The task is to find the thickness of a film with (010) faces at which InAgS2 (Pna2_1) has an ionisation energy of 6.04 eV. A deviation of 0.01 eV is allowed. Each run is a calculation with WC, done in PySCF. The atomic positions and cells had already been relaxed with r2SCAN. The allowed settings are 4.1, 8.2, 12.3 and 16.3 Å. We cannot run a calculation at any other setting.

The first setting is 16.3 Å. The value there is 5.79 eV.

Step 2. The value from the first run is too low. That run used an end setting, so all remaining settings lie on one side of it. We take 12.3 Å next. The result is 5.83 eV.

This is closer, but the target is not yet reached. We go further, to 4.1 Å. There we get 6.04 eV.

The target of 6.04 eV is reached within the tolerance. The search ends after three runs.